The aim is to identify which of 12 crystals that contain indium has a band gap of 4.98 eV, within 0.10 eV. The band gap is calculated for one candidate at a time with HSE06 in VASP. The mean atomic mass is known for all candidates, as shown in the table.

```
candidate            mean atomic mass (u)
In2SeS4 (I4/m)                         62
InI (Cmcm)                            121
CaIn2O4 (spinel)                       48
InCuSe2 (I-42d)                        84
InCdAgSe3 (Cc)                         95
InCuO2 (R-3m)                          53
Na2InH4O4F (P4/nmm)                    21
MgGaInTe4 (I-4)                       103
InCdBiTe (R3m)                        141
ZnInAgTe3 (Cm)                        112
InSiCN (P3m1)                          42
In2AgAsSe2 (I-4m2)                     95
```

For crystals that contain indium, earlier results indicate that the band gap is mostly smaller where the mean atomic mass is higher. The candidates are chosen on this basis. The search begins with InSiCN, giving 2.72 eV. To bring the value up, the next pick had a lower mean atomic mass. It was Na2InH4O4F, whose mean atomic mass was 21 u, and the result was 5.05 eV. The target of 4.98 eV is thereby met within the tolerance, and this crystal is identified as the one sought.